Crystals of space group P-42m: selecting by Young's modulus

Question: which of 10 crystals of space group P-42m has a Young's modulus of 96.81 GPa, within 4.00 GPa? The Young's modulus is calculated with PET-OMAD-S+D3(BJ) in UPET, one candidate at a time.

The table lists the mean nearest-neighbour distance of each candidate. The values come from earlier calculations.

```
candidate	mean nearest-neighbour distance (Å)
YScAl2N4	1.982
Ga4SbAs2P	2.412
ScAl2InN4	1.956
AlGaB2P4	2.086
ScAl2GaN4	1.925
In4SbAs2P	2.595
GaInB2N4	1.735
Y2GaInN4	2.071
AlGa2BP4	2.133
YAl2GaN4	1.958
```

Among crystals of space group P-42m, earlier results link the two properties. When the mean nearest-neighbour distance is larger, the Young's modulus is mostly lower. The choice follows this.

ScAl2GaN4 is calculated first. It gives 195.69 GPa.

Too high. Next comes a crystal with a larger mean nearest-neighbour distance, Ga4SbAs2P (2.412 Å). Result: 94.93 GPa.

That is close enough to 96.81 GPa. This crystal is the answer.